One of 10 sheets that contain iodine is wanted with an electron affinity of 5.33 eV, within 0.04 eV. Candidates are calculated one at a time with PBE+D3(BJ), using Quantum ESPRESSO. What earlier calculations tell us about the band gap of the candidates is summarised in this table.

\begin{tabular}{lrr}
\hline
candidate & form & band gap (eV) \\
\hline
Sb2SeSI2 & 2 layers & 1.4 \\
Sb2S2IBr & single layer & 1.8 \\
SnPbI4 & 2 layers & 2.1 \\
BiIO & 3 layers & 1.6 \\
BiI3 & 2 layers & 2.5 \\
PbI2 & turned 180°, I over a deeper I & 2.5 \\
CdGeI4 & single layer & 2.0 \\
CuI & parallel, I over I & 1.8 \\
HgI2 & 2 layers & 1.4 \\
LiAuI4 & 2 layers & 0.6 \\
\hline
\end{tabular}

The choice is guided by a trend seen in earlier results for sheets that contain iodine: those with a larger band gap mostly have a smaller electron affinity. To start with, CuI is calculated and gives 2.84 eV. Since the value is below the target, the search moves to a crystal with a smaller band gap, namely LiAuI4 (0.6 eV), which gives 5.34 eV. LiAuI4 meets the target with 5.34 eV, after two runs.